Looking among 14 crystals of two elements for a Debye temperature of 363 K within 10 K. Debye temperature is calculated for one candidate at a time, with PET-OMat-S in UPET.

The mean nearest-neighbour distance of each candidate is known from earlier calculations.

| candidate | mean nearest-neighbour distance (Å) |
|---|---|
| SiGe (wurtzite) | 2.421 |
| PrY (R-3m) | 3.619 |
| Ni3Pd (P6_3/mmc) | 2.515 |
| NiSi2 (fluorite) | 2.351 |
| InNi3 (Pmmm) | 2.510 |
| MgAg3 (Cu3Au type) | 2.939 |
| MnMo (CsCl type) | 2.588 |
| Mn4P (Pm-3m) | 2.380 |
| Y4Se3 (R-3m) | 2.872 |
| Co5Mo3 (R32) | 2.374 |
| Cu7Au (Fm-3m) | 2.617 |
| Cr2Al (I4/mmm) | 2.492 |
| Co9Pd (Amm2) | 2.461 |
| Si9C (R3m) | 2.223 |

The choice is guided by earlier results for crystals of two elements: where the mean nearest-neighbour distance is larger, the Debye temperature is mostly lower. MgAg3 first: 230 K. That is too low, so the next candidate has a smaller mean nearest-neighbour distance: MnMo, with 2.588 Å. It gives 332 K. By a straight line through the last two points, the target lies near 2.481 Å in mean nearest-neighbour distance. Cr2Al (2.492 Å) is nearest and gives 587 K. The result is too high, so Ni3Pd follows, its mean nearest-neighbour distance larger at 2.515 Å. Result 363 K. This crystal lies within tolerance of the target, and the search is complete.